### Finding a suitable substitution energy among point defects in crystals that contain boron

The task is to find which of 13 point defects in crystals that contain boron has a substitution energy of 6.6 eV, within 0.3 eV. We shall calculate the substitution energy with PBEsol in VASP 6.6.1, taking one candidate after another.

Earlier calculations provide the following values of the change in volume per atom for the candidates.

```
candidate,crystal structure,defect,change in volume (%)
Mo5SiB2,I4/mcm,"Ge-doped, cell of 32 atoms",0.515
Mn2Co21B6,Fm-3m,"Pd-doped, cell of 29 atoms",1.647
AlB2Sb2As,P3m1,"Se-doped, cell of 24 atoms",-1.337
HfTiB4,P6/mmm,"V-doped, cell of 24 atoms",-1.042
BC2N,Pmm2,"S-doped, cell of 32 atoms",5.989
Ti4BS2N,P-3m1,"As-doped, cell of 32 atoms",4.623
LaB6,Pm-3m,"Zr-doped, cell of 56 atoms",-0.344
BN,wurtzite,"P-doped, cell of 48 atoms",3.735
B6AsP2N3,Cm,"Ge-doped, cell of 24 atoms",1.044
Al2GaBSb4,P3m1,"Ge-doped, cell of 32 atoms",0.247
VMoB4,Pmmm,"W-doped, cell of 24 atoms",1.486
MoB2,P6/mmm,"S-doped, cell of 24 atoms",10.732
ZrBeB,P-6m2,"Ti-doped, cell of 24 atoms",-1.922
```

In earlier results for point defects in crystals that contain boron, the change in volume per atom and the substitution energy mostly rise together, with a larger change in volume per atom going with a higher substitution energy. This tells us which candidate to pick.

Our first calculation is for Ge-doped B6AsP2N3, and it gives 2.1 eV.

Too low. Following the rule of thumb, we move to a larger change in volume per atom and try S-doped BC2N (5.989 %), which gives 9.9 eV.

If we draw a straight line through the last two results, the target falls at a change in volume per atom of roughly 3.897 %. The closest remaining candidate is P-doped BN (3.735 %), which gives 6.7 eV.

The result is near enough to 6.6 eV, and this crystal is the one we wanted.